Which of 9 crystals of space group Pa-3 reaches a bulk modulus of 195.0 GPa within 5.0 GPa? We answer this by calculating each candidate in turn with PBEsol in VASP.

Earlier calculations give the formation energy of each candidate, as the table lists.

| candidate | formation energy (eV/atom) |
|---|---|
| RuO2 | −1.11 |
| PdTe2 | −0.34 |
| RuSe2 | −0.49 |
| FeS2 | −0.71 |
| SnO2 | −1.70 |
| RuS2 | −0.71 |
| RhSe2 | −0.46 |
| PdSe2 | −0.30 |
| SiSb2 | 0.19 |

The choice follows a trend in earlier results for crystals of space group Pa-3: a higher formation energy usually comes with a lower bulk modulus.

For SnO2, the first candidate, we obtain a bulk modulus of 211.6 GPa. Since the value lies above the target, we choose a higher formation energy and calculate RuO2 (−1.11 eV/atom), which gives 314.5 GPa. The rule of thumb fails for RuO2, whose result moves away from the target, showing that the formation energy does not settle everything. The search proceeds. Since the value lies above the target, we choose a higher formation energy and calculate PdSe2 (−0.30 eV/atom), which gives 97.0 GPa. Too low. The next candidate, RuS2, has a lower formation energy (−0.71 eV/atom) and yields 197.3 GPa. That matches the target of 195.0 GPa, and the search stops after four runs.